This search looks for the strain along [1-100] under uniaxial stress at which the maximum atomic spin moment of Co3Mo (P6_3/mmc) comes to 0.766 μB, to within 0.008 μB. r2SCAN calculations, run in VASP. All structures were relaxed with PBEsol before these calculations. The grid of settings is fixed at -3, -2, -1 and 0 %, so every run has to use one of these.

First run at 0 % gives 0.648 μB. Run one sat at the edge of the available settings and came out too low. With one side left to search, -2 % is next. Result: 0.771 μB. This result is close enough to 0.766 μB, and the search ends.